## Finding the pressure that gives NaYZr2O6 (Amm2) a wanted mean nearest-neighbour distance

The question here is which pressure gives NaYZr2O6 (Amm2) a mean nearest-neighbour distance of 2.0848 Å, within 0.0006 Å. We calculate the mean nearest-neighbour distance with PET-OMat-S, using UPET. Only the settings 0, 1.5, 3 and 6 GPa are open to us for calculations.

We start at 0 GPa and obtain 2.0907 Å. So far the result is too high. We know that pressure usually brings the atoms closer together. This points to 1.5 GPa, which yields 2.0879 Å. A straight line through the last two runs reaches the target at about 3.2 GPa. The nearest available setting is 3 GPa, which gives 2.0847 Å. This lies within the tolerance of the target, so the search ends after three runs.